Question: at which biaxial strain in the (010) plane does the mean nearest-neighbour distance of Ag2Te (P2_1/c) reach 2.720 Å, within 0.005 Å? Calculations with PBEsol in VASP answer it. The accessible settings are limited to -4.5, -3, -1.5 and 0 %.

The search starts at 0 %, which gives 2.823 Å.

-1.5 % is chosen next, because the value is too high and stretching a crystal usually moves its atoms apart. It gives 2.790 Å.

Drawing a straight line through the last two results puts the target near -4.7 %. The run at -4.5 %, the nearest setting, gives 2.723 Å.

The result is close enough to 2.720 Å, and the search is complete after three runs.

All runs described above, in the order they were made:

```
strain (%)  mean nearest-neighbour distance (Å)
0                                         2.823
-1.5                                      2.790
-4.5                                      2.723
```